Crystals that contain rhenium with a chosen density of states near the Fermi level

Here we look for a crystal among 15 crystals that contain rhenium with a density of states near the Fermi level of 0.85 states/eV per atom, within 0.03 states/eV per atom, calculating the density of states near the Fermi level with PBEsol in Quantum ESPRESSO candidate by candidate.

Below is the mean atomic mass of each candidate, known beforehand.

```
candidate,structure,mean atomic mass (u)
Re3Bi2S3,P-62m,134
Ba2TiReO6,Fm-3m,60
ReW3,Pm-3n,184
Re3Mo,P6_3/mmc,164
ReW4,R-3m,184
Co3Pt2Re3,P-6m2,141
ZnRePb2O6,Fm-3m,76
Be4GaRe,F-43m,49
ZnAgRe2,P4/mmm,136
ReB2,P6_3/mmc,69
ReMoO6,P4mm,47
Mn3In2Re3C2,Pmmm,98
VRe,CsCl type,119
CoRe2B2,P4/mbm,91
Fe3Re,P6_3/mmc,88
```

The choice here is guided by earlier results for crystals that contain rhenium, where a higher mean atomic mass has mostly come with a higher density of states near the Fermi level.

A first calculation for VRe yields a density of states near the Fermi level of 0.48 states/eV per atom. Too low. Moving to a higher mean atomic mass, the next choice is ReW3 (184 u), which yields 0.84 states/eV per atom. This is the crystal that was being looked for, so the search ends here.